Selecting among crystals of two elements by band gap

The question is which of 9 crystals of two elements has a band gap of 5.3 eV, within 0.2 eV. The band gap is calculated with SOGGA in VASP, for one candidate at a time. Below, the mean nearest-neighbour distance of each candidate is given. All values stem from earlier calculations.

| candidate | structure | mean nearest-neighbour distance (Å) |
|---|---|---|
| IrPb | NiAs type | 2.76 |
| SnO2 | rutile | 2.06 |
| SiO2 | rutile | 1.77 |
| Al2O3 | R-3c | 1.86 |
| PtSn | NiAs type | 2.72 |
| GeO2 | rutile | 1.88 |
| SeO3 | R-3c | 1.82 |
| PdSn | NiAs type | 2.71 |
| ScAs | rock salt | 2.70 |

Earlier results for crystals of two elements show that those with a larger mean nearest-neighbour distance mostly have a smaller band gap. This guides the choice. The search begins with PdSn, which gives 0.0 eV. The result is too low. The next candidate is SiO2, with a smaller mean nearest-neighbour distance of 1.77 Å. It gives 5.3 eV. The value is close enough to 5.3 eV. This crystal is therefore the answer.